Which of 13 crystals that contain gallium has a density of states near the Fermi level of 0.45 states/eV per atom, within 0.02 states/eV per atom? We calculated the density of states near the Fermi level for one candidate at a time with PW91 in SIESTA. The mean nearest-neighbour distance of each candidate is already known from earlier calculations:

<table>
<tr><th>candidate</th><th>mean nearest-neighbour distance (Å)</th></tr>
<tr><td>AlGaAsN (P3m1)</td><td>2.09</td></tr>
<tr><td>GaCuO2 (R3m)</td><td>1.93</td></tr>
<tr><td>GaRu (CsCl type)</td><td>2.63</td></tr>
<tr><td>SrGa2 (P6/mmm)</td><td>2.85</td></tr>
<tr><td>TiGa (P4/mmm)</td><td>2.82</td></tr>
<tr><td>ScGaP2 (R-3m)</td><td>2.62</td></tr>
<tr><td>Ca2LiGaO4 (P4/mmm)</td><td>2.07</td></tr>
<tr><td>Ga3In2Sb4P (R3m)</td><td>2.66</td></tr>
<tr><td>GaInAsN (R3m)</td><td>2.29</td></tr>
<tr><td>YGa2 (P6/mmm)</td><td>2.69</td></tr>
<tr><td>LuGaIn2 (P4/mmm)</td><td>3.15</td></tr>
<tr><td>Ga3Pt2 (P-3m1)</td><td>2.57</td></tr>
<tr><td>GaCu3 (P6_3/mmc)</td><td>2.60</td></tr>
</table>

Going by earlier results for crystals that contain gallium, candidates with a larger mean nearest-neighbour distance should mostly have a higher density of states near the Fermi level, so the choice is made on that basis. First up is GaInAsN: its density of states near the Fermi level comes out at 0.28 states/eV per atom. Too low. A larger mean nearest-neighbour distance should help, so Ga3Pt2 (2.57 Å) comes next, giving 0.23 states/eV per atom. The rule of thumb fails for Ga3Pt2, whose result moved away from the target. Clearly the mean nearest-neighbour distance is not the whole story, and the search continues. Since the value falls short, we chose SrGa2, with a larger mean nearest-neighbour distance of 2.85 Å, and obtained 0.45 states/eV per atom. So this is the one, and the search is complete after three runs.